Finding the biaxial strain in the (001) plane that gives W3O8 (Cmmm) a chosen density

The aim is to set the biaxial strain in the (001) plane so that W3O8 (Cmmm) reaches a density of 9.01 g/cm³, to within 0.03 g/cm³. Calculations with PBE in VASP are used for this. The available settings are -1.5, -0.75, 0, +0.75 and +1.5 %. No others can be run.

A first calculation at 0 % gives 8.73 g/cm³.
So far the value is too low. Since stretching a crystal usually lowers its density, the search moves to -1.5 %. The result is 8.99 g/cm³.
This is within the tolerance, so the search ends.